Which share of Ge replaced by Si gives Ge2SnN4 (Pm) the wanted density

At which share of Ge replaced by Si does Ge2SnN4 (Pm) have a density of 5.366 g/cm³, within 0.050 g/cm³? The calculations below, done with r2SCAN in the unnamed code, answer this. The setup allows runs at 0, 25, 50, 75 and 100 % and at no other settings.

At 100 %, the first run gives 4.545 g/cm³. With the first run at the limit of the range giving a value that was too low, every remaining setting lies on one side of it. Next in line was 50 %, which gave 5.066 g/cm³. A linear estimate through the last two runs gives about 21 %. 25 % is the nearest setting there, with 5.375 g/cm³. This meets the target of 5.366 g/cm³ within the tolerance, and the search stops after three runs.